# A target transverse speed of sound among crystals of space group P4/nmm that contain nitrogen

Candidates: 12 crystals of space group P4/nmm that contain nitrogen. Target transverse speed of sound: 3.09 km/s, within 0.08 km/s. Method: PBEsol in the unnamed plane-wave code, one candidate at a time. For every candidate, the mean atomic mass is already known:

```
candidate  mean atomic mass (u)
TaCrN                     82.32
VWN                       82.93
ZrNbN2                    53.04
Gd2BiN                   134.37
HfTiN2                    63.59
TiInN2                    47.68
TaSN                      75.67
TiTa2N                   105.94
ZrVN                      52.06
TiV2N                     40.94
TaNbN                     95.95
TaSeN                     91.31
```

For crystals of space group P4/nmm that contain nitrogen, mean atomic mass and transverse speed of sound tend to move in opposite directions. Earlier results show a higher mean atomic mass mostly paired with a lower transverse speed of sound. This steers the choice.

Candidate one is VWN. Result: 3.58 km/s.

Too high. TaNbN, with a higher mean atomic mass of 95.95 u, comes next. It yields 3.08 km/s.

The result matches 3.09 km/s. This crystal is the answer.